## A band gap to order: picking from crystals that contain tellurium

The goal is a crystal with a band gap of 2.48 eV, within 0.10 eV, from a pool of 12 crystals that contain tellurium. Calculations with HSE06, run in the unnamed code, check the candidates one by one.

Each candidate's volume per atom has been calculated before. The values are as follows.

| candidate | volume per atom (Å³) |
|---|---|
| BeTe (zinc blende) | 22.32 |
| Sn2TeS (P4/mmm) | 28.72 |
| SnTe (CsCl type) | 29.04 |
| BaTe (zinc blende) | 59.97 |
| BaTe (P6_3/mmc) | 54.08 |
| Cd2TeSe (P-4m2) | 32.02 |
| MgTe (wurtzite) | 33.82 |
| PbTe (rock salt) | 34.61 |
| PbTe (zinc blende) | 48.29 |
| SrTe (rock salt) | 37.69 |
| SrTe (P6_3/mmc) | 46.35 |
| SrTe (zinc blende) | 51.68 |

Within crystals that contain tellurium, earlier results link a larger volume per atom to a larger band gap in most cases. That link steers the choice.

First up is Cd2TeSe, which gives 1.31 eV. The result is too low. Aiming higher, we pick a candidate with a larger volume per atom, namely SrTe (P6_3/mmc) with 46.35 Å³, and obtain 2.91 eV. The value is above the target, so the next choice is SrTe (rock salt), with a smaller volume per atom of 37.69 Å³, and it gives 2.49 eV. This is the crystal the search was looking for, found after three runs.